# Finding the biaxial strain in the (001) plane that gives NaZnSb (P4/nmm) the wanted in-plane stress

At which biaxial strain in the (001) plane does the in-plane stress of NaZnSb (P4/nmm) reach 1.242 GPa, within 0.200 GPa? Calculations with PBEsol in the unnamed code are used to find out. No setting other than -2, -1, +1 and +2 % is available for a run.

Starting at +1 %, the calculation returns 0.691 GPa. The current result is too low, and more stretching needs more tensile stress. This points to +2 % as the next setting. The run there gives 1.297 GPa. The search ends here, after two runs. The result is within the tolerance.